The question now is at which biaxial strain in the (0001) plane the volume per atom of In2SbI (P6_3mc) reaches 40.56 Å³, to within 0.08 Å³. I answer it with PBE+D3(BJ) calculations in Quantum ESPRESSO 7.5. I can only run the calculation at -1, 0, +1 and +2 %, so I will restrict the search to these settings.

My first calculation is at 0 %. It gives 40.11 Å³.

Since the value is too low and stretching a crystal usually gives it more volume, I shift to +1 %. The result there is 40.61 Å³.

This is close enough to the target of 40.56 Å³, and the search ends after two runs.

For exactly 40.56 Å³, interpolation between the runs gives about +0.90 %.